GPAW calculations with PBE+D3(BJ) guide the search. The target is a volume per atom of 13.32 Å³ for Al2AsN (P4/mmm), within 0.02 Å³. We vary the strain along [100] under uniaxial stress. We can run the calculation only at -4.5, -3, -1.5 and 0 %.

Run one uses 0 % and yields 13.53 Å³.

Here stretching a crystal usually gives it more volume. Our result is too high, so -3 % is the sensible next step. It yields 13.33 Å³.

The result is within the tolerance, so no further run is needed.